## Selecting from crystals that contain cobalt by density of states near the Fermi level

Among 11 crystals that contain cobalt, the search looks for a density of states near the Fermi level of 0.83 states/eV per atom, within 0.04 states/eV per atom. Each candidate receives its own calculation with RPBE in Quantum ESPRESSO. The geometries rest on a prior relaxation with PBEsol, a different method from the one used for the values.

Each candidate comes with a known mean atomic mass, given below.

| candidate | structure | mean atomic mass (u) |
|---|---|---|
| FeCoPt | Imm2 | 103.3 |
| MnAlCoNi | P4mm | 49.9 |
| La2TiCoO6 | P4/mmm | 48.1 |
| Co3MoGe4 | R3 | 70.4 |
| ZrCo2 | cubic Laves | 69.7 |
| TaAl2Co | P4/mmm | 73.5 |
| La2HfCoO6 | P4/mmm | 61.1 |
| CoSi | Pmmn | 43.5 |
| FeCoPd | P3m1 | 73.7 |
| Fe5Co4Ni | P4/mmm | 57.4 |
| ZrCo2NiGe4 | Pm | 69.8 |

The search relies on a trend from earlier results for crystals that contain cobalt: where the mean atomic mass is higher, the density of states near the Fermi level is mostly higher as well.

A calculation for FeCoPt, the first candidate, gives a density of states near the Fermi level of 1.06 states/eV per atom.

The value is too high, so FeCoPd, with a lower mean atomic mass of 73.7 u, comes next and gives 1.17 states/eV per atom.

With FeCoPd, the result drifts away from the target, so the rule based on the mean atomic mass does not hold here. Since the value lies above the target, the search picks Fe5Co4Ni, whose mean atomic mass of 57.4 u is lower. It gives 0.86 states/eV per atom.

The crystal therefore fits the target, which ends the search.